Task: pick out, from 8 crystals of four elements, one with an effective electron mass of 2.61 mₑ (within 0.02 mₑ). The effective electron mass comes from PBE runs in SIESTA 5.4.2, one crystal per run. Each candidate's band gap is already known from earlier work. Here they are.

```json
[
  {"candidate": "Sr2HfSnO6", "structure": "Fm-3m", "band gap (eV)": 3.52},
  {"candidate": "MgZrB2O6", "structure": "R-3", "band gap (eV)": 4.16},
  {"candidate": "AlGaCu2O4", "structure": "P-3m1", "band gap (eV)": 1.20},
  {"candidate": "BaSn2PbO6", "structure": "Amm2", "band gap (eV)": 0.46},
  {"candidate": "K2ScAuCl6", "structure": "Fm-3m", "band gap (eV)": 2.12},
  {"candidate": "Sr2ZrHfO6", "structure": "Amm2", "band gap (eV)": 3.48},
  {"candidate": "ZrHf2SiO8", "structure": "P2", "band gap (eV)": 3.58},
  {"candidate": "CaAgOF", "structure": "P4/nmm", "band gap (eV)": 0.33}
]
```

For crystals of four elements, earlier results link band gap and effective electron mass. Where the band gap is larger, the effective electron mass is mostly larger too. That steers the search.

Our first choice is AlGaCu2O4. The calculation gives 0.48 mₑ. This is below the target. Next comes MgZrB2O6, whose band gap is larger: 4.16 eV. It gives 2.60 mₑ. That matches 2.61 mₑ. The search ends after two runs.